# Finding a crystal with a given Young's modulus among crystals of space group P-6m2

The task: find one of 11 crystals of space group P-6m2 whose Young's modulus is 104 GPa, within 20 GPa. We calculate candidates one by one with PBEsol in the unnamed plane-wave code.

Earlier work gives us the formation energy for all candidates. The table collects them.

```
candidate,formation energy (eV/atom)
NiRu5,0.049
ZrAlWC,-0.399
Y2ScAlO6,-3.462
CdAgN,0.565
TiNb2N3,-1.423
NiAg3,0.167
HfMo3N4,-0.668
TaW2CN2,-0.679
ScIn3C3,0.968
Ba2Ag2SbP,-0.756
Al2CuAg,-0.097
```

Earlier results for crystals of space group P-6m2 show that those with a higher formation energy mostly have a lower Young's modulus. We use this to guide the choice.

1. Y2ScAlO6 goes first. It gives 201 GPa.
2. The result lies above the target. The next candidate needs a higher formation energy. We take TiNb2N3 (-1.423 eV/atom) and get 496 GPa.
3. The rule of thumb fails for TiNb2N3. Its value moves the wrong way. The formation energy explains only part of the trend. The search continues. We need a lower value, so we move to a higher formation energy. ScIn3C3 has 0.968 eV/atom and gives 64 GPa.
4. The last two results give a linear estimate: a formation energy of about 0.747 eV/atom. We take CdAgN, at 0.565 eV/atom, as the nearest remaining candidate. It gives 60 GPa.
5. CdAgN breaks the rule of thumb. Its result moves away from the target. The formation energy alone does not decide. We continue. We need a higher value, so we move to a lower formation energy. NiAg3 has 0.167 eV/atom and gives 121 GPa.

That matches the target of 104 GPa, and we stop here after five runs.